## Reaching a target mean nearest-neighbour distance in GeSb (NiAs type) by varying the share of Ge replaced by Sn

This study searches for the share of Ge replaced by Sn that brings the mean nearest-neighbour distance of GeSb (NiAs type) to 2.890 Å, to within 0.005 Å, using PET-OMAD-S calculations in UPET. Runs can be performed at 0, 25, 50, 75 and 100 %, and at no settings in between.

Starting from 50 %, the first result is 2.928 Å. This is too high, and a single run does not show which direction to go, so a second run is made at 100 %. It gives 3.058 Å. A straight line through the last two runs reaches the target at about 35 %. The nearest available setting is 25 %, which gives 2.892 Å. This meets the target of 2.890 Å within the tolerance, so the search stops after three runs.